We want to find, among 13 point defects in crystals that contain carbon, one with a substitution energy of 2.27 eV give or take 0.07 eV. Each candidate is calculated in turn using UPET with PET-MAD-S 1.6. Here is the change in volume per atom for each candidate, as found in earlier calculations.

| candidate | crystal structure | defect | change in volume (%) |
|---|---|---|---|
| Si4SnC5 | R3m | Ge-doped, cell of 40 atoms | 0.690 |
| Y2H2C | P-3m1 | B-doped, cell of 30 atoms | 1.514 |
| TaC | I4/mmm | B-doped, −1.6% biaxial strain in the (001) plane, cell of 32 atoms | 0.183 |
| V2GaC | P6_3/mmc | Ge-doped, cell of 32 atoms | 0.021 |
| Zr5Al2C3 | R-3m | N-doped, cell of 30 atoms | -0.699 |
| TiSiC2 | P6_3mc | Ga-doped, cell of 32 atoms | 0.947 |
| Si3Ge3SnC | Pmm2 | In-doped, cell of 32 atoms | -0.796 |
| ZrWCO | R3m | Hf-doped, cell of 28 atoms | -0.824 |
| Nb4WCN4 | P3m1 | S-doped, cell of 40 atoms | 1.704 |
| Hf3TiAl2C2 | P3m1 | Zr-doped, cell of 32 atoms | 1.301 |
| Sc2C | CdI2 type | Na-doped, cell of 27 atoms | 2.949 |
| Si2GeC | Pmm2 | P-doped, cell of 32 atoms | -0.322 |
| SiSnC2 | P3m1 | Sb-doped, cell of 32 atoms | -0.431 |

Among point defects in crystals that contain carbon, a larger change in volume per atom has mostly gone with a higher substitution energy in earlier results, and the search uses this to choose candidates.

First up is Ge-doped V2GaC. The calculation gives a substitution energy of 0.16 eV.

We need to go up, so we try S-doped Nb4WCN4, whose change in volume per atom of 1.704 % is larger. The calculation gives 0.25 eV.

Since we fell short, the next choice is Na-doped Sc2C, with a larger change in volume per atom of 2.949 %. Its result is 2.23 eV.

This is the crystal we were looking for, and the search ends here.